Adjusting biaxial strain in the (010) plane to reach a chosen maximum zone-centre phonon frequency without LO shift in P (Cmce)

Goal: a maximum zone-centre phonon frequency without LO shift of 457 cm⁻¹ (tolerance 1 cm⁻¹) for P (Cmce), by adjusting the biaxial strain in the (010) plane. Method: PBE+D3(BJ) in VASP. The available settings are limited to 0, +0.8, +1.6 and +2.4 %, and I have no runs at any other value.

I began with a run at 0 %, which gave 463 cm⁻¹. I started at the end of the available range and got a value that was too high. That leaves only the settings on one side, and I continued with +1.6 %, which gave 451 cm⁻¹. The linear estimate from the two latest runs is +0.80 %. Taking the nearest setting, +0.8 %, I obtained 457 cm⁻¹. The result lies within the tolerance of the target, so no further runs are needed.